**A crystal with the wanted Young's modulus among crystals that contain indium**

Target: a Young's modulus of 132.5 GPa, within 4.0 GPa, among 8 crystals that contain indium. Each candidate is calculated separately with MACE-MPA-0 in MACE.

Earlier calculations give the volume per atom of every candidate, listed below.

| candidate | structure | volume per atom (Å³) |
|---|---|---|
| GaIn3Sb3P | Cm | 32.03 |
| In3B2Sb4P | R3m | 26.63 |
| LaInRh2Pb | I4mm | 23.64 |
| Al3In3Co2Au2 | Pm | 17.86 |
| AlGa4InAs6 | P3m1 | 24.64 |
| ScGa2InO6 | P-3m1 | 11.68 |
| Zn2Al3In | Fmm2 | 18.03 |
| In2SiGeO7 | C2/m | 12.95 |

The choice leans on earlier results for crystals that contain indium, where a larger volume per atom has mostly meant a lower Young's modulus.

Zn2Al3In goes first and comes out at 31.4 GPa.

Too low. Going to a smaller volume per atom, I picked ScGa2InO6 (11.68 Å³), which gives 194.4 GPa.

A linear estimate from the two most recent results suggests a volume per atom of approximately 14.09 Å³. The nearest remaining candidate is In2SiGeO7, with 12.95 Å³, which yields 134.2 GPa.

This crystal fits the target of 132.5 GPa. The search ends here.